To determine the pressure at which Na3Sb (P6_3/mmc) attains a minimum direct gap of 1.29 eV, within 0.04 eV, a series of HSE06@PBE calculations was carried out in GPAW. The atomic positions and cell shapes had been optimized beforehand with r2SCAN. Calculations are available only at 0, 2, 4, 6 and 8 GPa, so the search is confined to these settings.

The value obtained at 0 GPa, the starting point, is 1.02 eV.

With the first run placed at one end of the range of settings and its result too low, the remaining candidates all lay on one side, and the following run, at 2 GPa, gave 1.28 eV. This is close enough to the target of 1.29 eV, and the search ended after two runs.